Which thickness of a hydrogen-capped film with (11-20) faces gives SiGe (R-3m) a minimum direct gap of 2.1 eV, within 0.1 eV? Calculations with PBE, carried out in Quantum ESPRESSO 7.5, settle this. Runs can be carried out at 4, 6, 7.9 and 9.9 Å, and at no other setting.

A first run at 6 Å gives 1.4 eV.

The target lies above this value. A second run at 7.9 Å is needed to see which way the value moves. It returns 1.1 eV.

The value went in the wrong direction. The next run, at 4 Å, lies on the other side and gives 2.1 eV.

This result is within the tolerance. No further run is needed.